At which biaxial strain in the (010) plane does the mean nearest-neighbour distance of Mg2Zn3O5 (Imm2) reach 1.990 Å, within 0.002 Å? This is answered here by calculations with PBEsol in VASP 6.6.1. For this question, results exist at -3, -1.5, 0, +1.5 and +3 % only.

We begin at 0 %, where the calculation gives 1.970 Å.

Because stretching a crystal usually moves its atoms apart, a result that is too low tells us which side to search on. The next run uses +3 % and gives 1.990 Å.

The value is within the tolerance, which completes the search after two runs.